**Finding the biaxial strain in the (0001) plane at which Al2O3 (R-3) reaches a target band gap**

We want a band gap of 5.5 eV for Al2O3 (R-3), within 0.1 eV. The setting to change is the biaxial strain in the (0001) plane. All runs are PBEsol calculations in GPAW 26.7.0. Only a fixed set of settings can be used. These are -0.8, 0, +0.8 and +1.6 %.

At 0 %, the first run gives 5.7 eV.

This lies above the target. A second run at +1.6 % shows the direction. It gives 5.3 eV.

A linear estimate puts the target at about +0.80 %. We choose the nearest setting, +0.8 %. The run gives 5.5 eV.

The result lies within the tolerance of the target value. We stop.